The aim is to find which of 11 crystals of space group R-3m has a density of 7.49 g/cm³, to within 0.30 g/cm³. The density is calculated for one candidate at a time with PBEsol in GPAW 26.7.0. The table below lists the known mean atomic mass of each candidate.

| candidate | mean atomic mass (u) |
|---|---|
| TaNbAs2 | 105.9 |
| KRuF6 | 31.8 |
| Rh4SbAs | 101.4 |
| CeTi | 94.0 |
| RbBiTe2 | 137.4 |
| GeP3 | 41.4 |
| Na4MnSiF12 | 22.4 |
| NbW3 | 161.1 |
| Na4VSiF12 | 22.2 |
| Al4NiHg | 61.2 |
| SrCdF4 | 46.0 |

Previous results show a tendency, within crystals of space group R-3m, for a higher mean atomic mass to go with a higher density. This informs the order in which candidates are examined. NbW3 is taken first, and its density is 16.23 g/cm³. The result lies above the target. The next choice, Al4NiHg, has a lower mean atomic mass of 61.2 u and gives 5.85 g/cm³. This is too low, so a crystal with a higher mean atomic mass comes next: CeTi, whose mean atomic mass is 94.0 u. It gives 7.51 g/cm³. This is the crystal that was sought, and the search ends here.